**Zn5Te4Se (Cm): the strain along [001] under uniaxial stress that gives a chosen minimum direct gap**

Search over strain along [001] under uniaxial stress for Zn5Te4Se (Cm). Target minimum direct gap: 2.21 eV within 0.01 eV. Each run is an mBJ calculation in VASP 6.6.1. Relaxation of the structures preceded these runs and used r2SCAN. The choice is limited to 0, +1, +2 and +3 %. Runs at other settings are not possible.

First setting 0 %. The value comes out as 2.31 eV. An extreme setting was used for the first run. The value it gave was too high. The search can only move one way from there. +1 % came next. It gave 2.26 eV. The last two points on a straight line give about +2.0 % for the target. The run goes to +2 %, the nearest option, and gives 2.21 eV. This is close enough. The search is complete after three runs.